One of 10 crystals of space group P-1 that contain oxygen is wanted whose formation energy is -1.95 eV/atom within 0.07 eV/atom. The formation energy comes from r2SCAN runs in the unnamed code, one crystal per run.

Previous calculations provide the volume per atom for each candidate, shown in the table.

| candidate | volume per atom (Å³) |
|---|---|
| NaLi3PbO4 | 11.06 |
| Sr3Cu2PbO6 | 14.62 |
| TaNb2WO8 | 11.57 |
| KLi3PbO4 | 12.29 |
| Ta2NbWO8 | 11.56 |
| ZnSn3O4 | 17.72 |
| NbAsO4 | 13.80 |
| NbAlO4 | 12.08 |
| ZrHf3O8 | 11.15 |
| CsKTl2O2 | 26.59 |

Among crystals of space group P-1 that contain oxygen, a larger volume per atom has mostly gone with a higher formation energy in earlier results, and the search uses this.

The calculation for Ta2NbWO8, the first candidate, yields -2.59 eV/atom. The value falls short of the target, so the next candidate has a larger volume per atom. Sr3Cu2PbO6, at 14.62 Å³, gives -1.97 eV/atom. It meets the target -1.95 eV/atom, and the search ends with this crystal.